At what pressure does the minimum direct gap of PbSe (rock salt) reach 0.49 eV, within 0.02 eV? Calculations with r2SCAN in VASP answer this. The choice of setting is limited to 0, 1, 2 and 4 GPa.

The search starts at 0 GPa. The result there is 0.67 eV. The search began at the end of the range. That first value was too high. So the remaining settings all lie on one side. Next comes 1 GPa, which gives 0.61 eV.

Not far enough yet. The next setting is 4 GPa, further in the same direction. It gives 0.44 eV. The target lies between the results at 1 GPa and 4 GPa. The next run is at 2 GPa, between the two. It gives 0.55 eV. Between 2 GPa and 4 GPa there is no further setting. The target of 0.49 eV lies between their two results. Each misses it by more than the tolerance. The closer is 4 GPa, giving 0.44 eV. A linear estimate places the target near 3.1 GPa.